The question here is at which strain along [111] under uniaxial stress the mean nearest-neighbour distance of BaZrO3 (cubic perovskite) reaches 2.2528 Å, within 0.0007 Å. It is answered with PBEsol calculations in ABINIT 10.8.3. For this question the available runs cover -2, -1, 0, +1 and +2 % only.

Starting at 0 %, the calculation gives 2.2646 Å. Given that stretching a crystal usually moves its atoms apart, a result that is too high calls for a move toward -1 %. The run there gives 2.2587 Å. By a linear estimate from the last two runs, the target should lie near -2.0 %. Using the closest available setting, -2 %, gives 2.2530 Å. This result lies within the tolerance, and the search ends.

All runs from the steps above are collected in the table below, kept in the order in which they were done.

| strain (%) | mean nearest-neighbour distance (Å) |
|---|---|
| 0 | 2.2646 |
| -1 | 2.2587 |
| -2 | 2.2530 |